**Dependence of the volume per atom of In5Sb3N2 (I-4m2) on the biaxial strain in the (001) plane**

Calculations with PBE, performed in VASP 6.6.1, are used to find the biaxial strain in the (001) plane at which In5Sb3N2 (I-4m2) has a volume per atom of 26.98 Å³, allowing a deviation of 0.02 Å³. Calculations are available only at the settings -0.8, 0, +0.8 and +1.6 %.

The initial run is made at 0 % and gives 26.87 Å³.

It is established that stretching a crystal usually gives it more volume. Since the value so far is too low, the search moved to +1.6 %, where the calculation gave 27.09 Å³.

A straight line fitted to the previous two runs crosses the target at about +0.80 %. The next calculation uses the closest available setting, +0.8 %, and yields 26.98 Å³.

This is close enough to the target of 26.98 Å³, and the search stops.

Each run mentioned above appears in the table below, listed in the order of its calculation.

| strain (%) | volume per atom (Å³) |
|---|---|
| 0 | 26.87 |
| 1.6 | 27.09 |
| 0.8 | 26.98 |